Goal: a band gap of 1.11 eV for AlAs (zinc blende), within 0.01 eV, by tuning the biaxial strain in the (001) plane. Calculations: LDA (VWN) in FLEUR MaX-R8.1. The structures are not relaxed at this level. I took them from an r2SCAN relaxation done beforehand. My runs have to be done at one of -3, -2, -1 and 0 %.

Starting at 0 %, I get 1.37 eV. My starting point was already at the end of the range, and the result there was too high. That leaves only one direction to go, so the next run was -1 %, which gave 1.28 eV. Drawing a straight line through the last two points puts the target near -2.9 %. At -3 %, the nearest available, the result is 1.11 eV. This is within tolerance, so the search ends after three runs.